**Target distance to the site's neighbours for Si3Ge5Sn2 (C2): search over share of Ge replaced by C**

For Si3Ge5Sn2 (C2), we look for the share of Ge replaced by C at which the distance to the site's neighbours equals 2.539 Å to within 0.020 Å. Each run uses GFN1-xTB in tblite 0.8.0. Calculations can be done at 0, 6.67, 10 and 20 % only, which sets the resolution of the answer.

At 6.67 %, the first result is 2.113 Å. Too low, but a single run does not tell us the direction. At 10 % the result is 2.104 Å. Wrong direction: the next run goes to 0 %, on the opposite side, and yields 2.540 Å. The result is close enough to 2.539 Å, and no further runs are needed. Exactly 2.539 Å would occur at about 0.02 %, interpolated between the runs.